## Finding the share of Sn replaced by Hf that gives Sn2SeS3 (P-3m1) a set formation energy

r2SCAN+rVV10 calculations in the unnamed plane-wave code are used to find the share of Sn replaced by Hf at which Sn2SeS3 (P-3m1) has a formation energy of −1.7563 eV/atom, to within 0.0600 eV/atom. Calculations can be done at 0, 25, 50, 75 and 100 % only.

At 50 % the calculation gives −1.1266 eV/atom.
This is too high, but one point gives no direction. Trying 100 %, which gives −1.7955 eV/atom.
That is near enough to −1.7563 eV/atom, so the search ends after two runs.
Exactly −1.7563 eV/atom corresponds to about 97.1 %, by interpolation.